Finding a crystal with a set minimum direct gap among crystals of space group R-3c

Runs with HSEsol in VASP 6.6.1 are used to find a crystal with a minimum direct gap of 5.22 eV, within 0.20 eV. There are 8 crystals of space group R-3c to choose from, and they are calculated one at a time. The crystal structures had been relaxed with PBEsol before these calculations.

The mean atomic mass is known for all candidates. The table lists it.

```
candidate,mean atomic mass (u)
Bi2O3,93
Al2S3,30
Ga2S3,47
In2S3,65
Al2O3,20
GaBO3,26
InBO3,35
LaInO3,60
```

Among crystals of space group R-3c, a higher mean atomic mass mostly goes with a smaller minimum direct gap. The search uses this to pick candidates.

A first calculation for GaBO3 yields a minimum direct gap of 6.14 eV.

This is above the target. The next crystal is InBO3, whose mean atomic mass of 35 u is higher. It gives 5.09 eV.

The result matches the target of 5.22 eV within the tolerance. The search ends with this crystal.